### Finding among crystals of space group I-42m a crystal with a target band gap

We searched among 12 crystals of space group I-42m for one with a band gap of 3.813 eV, within 0.200 eV, calculating the band gap of one candidate at a time with LDA in Quantum ESPRESSO.

The volume per atom of each candidate was already known from earlier calculations and is listed below.

```
candidate   volume per atom (Å³)
K2AlInTe4                 30.522
Zn2GeSe4                  22.776
Cu2HgSiSe4                21.379
Zn2AlAgS4                 19.306
SrLi2GeS4                 19.612
CdCu2SiTe4                26.659
KLaZr2O6                  13.333
Cu2HgSiTe4                26.712
NaLaZr2O6                 13.068
CdAu2SiTe4                29.600
NiSi3P4                   16.924
Cu2HgSiS4                 18.218
```

Earlier data on crystals of space group I-42m showed a larger volume per atom mostly paired with a smaller band gap. The next candidate was chosen with this in mind. We began with NiSi3P4 and obtained 0.261 eV. The last value fell short of the target, so NaLaZr2O6, with its smaller volume per atom of 13.068 Å³, was calculated next, giving 3.756 eV. At 3.756 eV, the result for NaLaZr2O6 met the target, and two runs had been needed in all.